For SiSn (P-6m2), the biaxial strain in the (0001) plane giving a Young's modulus of 93 GPa, with a tolerance of 1 GPa, was searched for. The calculations were carried out at the PBEsol level using Quantum ESPRESSO. No runs can be carried out except at 0, +0.75, +1.5 and +2.25 %.

A first calculation was made at +0.75 %, yielding 88 GPa. The first value lies below the target. To establish which way to proceed, a second run was carried out at +2.25 %. The result was 85 GPa. Since the change moved the result away from the target, the setting was taken to the other side, to 0 %. It yielded 93 GPa. The target of 93 GPa is thus met within the tolerance, and the search is ended after three runs.